## Finding the pressure that gives BaCaTi2O6 (P4/mmm) a target volume per atom

The target is a volume per atom of 12.09 Å³ for BaCaTi2O6 (P4/mmm), with a tolerance of 0.04 Å³. We vary the pressure and compute each setting with PBE in VASP. We restrict the calculations to the settings 0, 4, 8 and 12 GPa, since the setup admits no others.

Starting at 12 GPa, we find 11.61 Å³. So far the value is too low. We know that pressure lowers the volume per atom. The next run therefore uses 8 GPa and returns 11.84 Å³.

A straight line through the last two runs reaches the target at about 3.7 GPa. The nearest available setting is 4 GPa, and it gives 12.09 Å³. That meets the tolerance, so no further run is needed.

Below we list the runs described so far, one row per run, in order of execution.

| pressure (GPa) | volume per atom (Å³) |
|---|---|
| 12 | 11.61 |
| 8 | 11.84 |
| 4 | 12.09 |